Our goal is a crystal with a density of states near the Fermi level of 0.56 states/eV per atom, within 0.03 states/eV per atom, chosen from 12 crystals with the Heusler structure that contain lead. The calculations use PBEsol in GPAW 26.7.0, and we run them for one candidate at a time.

Before we start, it helps to look at the known mean atomic mass of each candidate, listed below.

| candidate | mean atomic mass (u) |
|---|---|
| Li2MgPb | 61.35 |
| Ni2AuPb | 130.39 |
| Ni2RuPb | 106.41 |
| ZnNi2Pb | 97.49 |
| NaLi2Pb | 61.02 |
| LiRuPb2 | 130.60 |
| NiCu2Pb | 98.25 |
| MnCo2Pb | 95.00 |
| Fe2RuPb | 104.99 |
| Li2InPb | 83.97 |
| VCo2Pb | 94.00 |
| Li2CdPb | 83.37 |

Earlier calculations on crystals with the Heusler structure that contain lead show a trend that guides our choice: crystals of this kind with a higher mean atomic mass mostly have a higher density of states near the Fermi level.

We start with Li2CdPb, whose density of states near the Fermi level comes out as 0.32 states/eV per atom. Since the value is too low, a crystal with a higher mean atomic mass is chosen next. This is ZnNi2Pb, with 97.49 u, and it gives 0.54 states/eV per atom. This falls within the tolerance, so the search is complete after two runs, and this crystal is our answer.